### InGaZnO4 (R3m): setting the density by biaxial strain in the (0001) plane

Goal: find the biaxial strain in the (0001) plane at which InGaZnO4 (R3m) has a density of 6.11 g/cm³ within 0.01 g/cm³, using PET-OMat-S calculations in UPET 0.3.1. At settings other than -1.2, 0, +1.2 and +2.4 %, no runs can be done.

First run: +1.2 %, giving 6.04 g/cm³.

It is known that stretching a crystal usually lowers its density. With the current value too low, that points to 0 %, and the run there gives 6.11 g/cm³.

The target of 6.11 g/cm³ is met within the tolerance, and the search is complete after two runs.